## Screening crystals that contain gallium for a target band gap

The task is to find, among 14 crystals that contain gallium, a crystal with a band gap of 1.983 eV to within 0.200 eV. Each candidate is calculated in turn with r2SCAN in GPAW 26.7.0. The crystal structures used here had been relaxed beforehand with a different method, PBE. The candidates and their known mean atomic mass are listed below.

| candidate | mean atomic mass (u) |
|---|---|
| Ga3In3AsP5 (P3m1) | 65 |
| AlGaNi2 (P4/mmm) | 54 |
| AlGa2N3 (P-3m1) | 35 |
| GaAl3N4 (Cm) | 26 |
| LiGaO2 (P4_12_12) | 27 |
| Al3GaAu2 (Pmmm) | 91 |
| AlGaSbP (Pmm2) | 62 |
| Ti2AlGa (P4/mmm) | 48 |
| LiGaSe2 (Ama2) | 59 |
| YGa2InO6 (R3) | 44 |
| GaInS3 (R32) | 56 |
| GaCu (P3m1) | 67 |
| AlGaCu2O4 (P-3m1) | 36 |
| Al2Ga3InP6 (Pm) | 47 |

Since earlier results for crystals that contain gallium show a higher mean atomic mass mostly accompanying a smaller band gap, the search among them relied on this tendency.

We begin with Al3GaAu2, which gives 0.000 eV.

Since the result lies below the target, we turn to a crystal with a lower mean atomic mass, namely Ga3In3AsP5 (65 u), which yields 0.481 eV.

With the result too low, the search moves to Al2Ga3InP6, whose mean atomic mass of 47 u is lower, and obtains 1.809 eV.

Its value matches the target of 1.983 eV within the tolerance, so this crystal is the one the search was looking for.